**Target band gap among crystals of space group R-3 that contain oxygen**

The search covers 12 crystals of space group R-3 that contain oxygen. Band gap is calculated successively with HSE06@PBE in GPAW until a value within 0.100 eV of 3.172 eV is found. All structures had been relaxed beforehand using PBE.

The following table lists the known mean atomic mass of each candidate.

```
candidate  mean atomic mass (u)
KSbO3                      41.8
Al2O3                      20.4
Li2WGeO6                   36.6
La2WO6                     62.0
LaTaSn2O6                  65.3
Ga2O3                      37.5
CdSnO3                     55.8
Li2NbSbO6                  32.5
Li6MoO6                    18.0
HfSn3O8                    55.2
Li6WO6                     24.7
In2O3                      55.5
```

In earlier results for crystals of space group R-3 that contain oxygen, mean atomic mass and band gap mostly move in opposite directions: a higher mean atomic mass means a smaller band gap. This informs which candidate is tried.

The first candidate is KSbO3. Its band gap is 4.243 eV.

The value is too high. HfSn3O8, whose mean atomic mass is higher at 55.2 u, is calculated next and gives 3.320 eV.

Fitting a straight line to the last two points gives a mean atomic mass of about 57.3 u. CdSnO3, at 55.8 u, is the nearest match left. It yields 2.446 eV.

This is too low, so a crystal with a lower mean atomic mass is next: In2O3, with 55.5 u. It gives 2.460 eV.

Status: no match. Expected mean atomic mass range, from the results so far and the search rule: 55.2 u to 55.5 u. Untried candidates in that range: none. Closest result: HfSn3O8, with 3.320 eV.